At which share of V replaced by Nb does the volume per atom of V3WO8 (Pmmm) reach 11.797 Å³, within 0.070 Å³? This was determined with PBE calculations in VASP 6.6.1. Only the settings 0, 33.3, 66.7 and 100 % were accessible in the calculations.

A value of 10.462 Å³ is obtained in the first run, at 0 %. At the outermost setting the value already fell short of the target, which leaves settings on one side only. Of these, 66.7 % is run next, with a result of 11.482 Å³.

A linear estimate from the last two points puts the target near 87 %, so the next run is at 100 %, the closest available setting. It yields 11.812 Å³. Since this is within the tolerance, no further runs are needed, and the search is complete after three runs.